Films that contain oxygen with a target electron affinity: a computational search

To identify which of 16 films that contain oxygen has an electron affinity of 4.991 eV within 0.200 eV, we compute the electron affinity of individual candidates sequentially with rSCAN in VASP. The crystal structures were relaxed beforehand with PBEsol.

The following table gives the band gap of the candidates, taken from previous calculations.

```
candidate        crystal structure                     film  band gap (eV)
Si2SeO3(0001)                    –   7 Å, Se at the surface           2.80
SiO2(110)                    I-42d                    8.8 Å           4.23
TaNO(001)                   P2_1/c                   10.2 Å           2.13
TaVO5(010)                  P2_1/m                    7.4 Å           1.93
MgZnO2(11-20)                 P3m1                    9.8 Å           2.59
V2Cd2O7(110)                  C2/m                   10.9 Å           2.97
Al2O3(0001)                   R-3c                   10.8 Å           5.58
Sc2SnSe2O3(001)                  –  10 Å, Se at the surface           0.21
Na2SO4(010)                   Fddd                    9.8 Å           5.17
Ga3InO6(100)                     –  12 Å, In at the surface           2.70
TiSiN2O(010)                    Cc                   11.6 Å           2.14
Ba3In2O6(101)               I4/mmm                   12.3 Å           1.39
YNbO4(100)                    P2_1                   10.2 Å           3.06
CaO(001)                         –  14 Å, Ca at the surface           3.42
TiSiO4(001)                   P2_1                    4.8 Å           1.21
HfWO4(100)                    P2_1                    9.8 Å           0.44
```

Among films that contain oxygen, previous calculations indicate that a larger band gap generally accompanies a smaller electron affinity, and the selection is made accordingly.

We begin with YNbO4(100), for which the electron affinity comes out as 4.091 eV. This result is too low, so a crystal with a smaller band gap is chosen next: TaNO(001), with a band gap of 2.13 eV. It gives 5.120 eV. This crystal is therefore the one sought, and the search ends after two runs.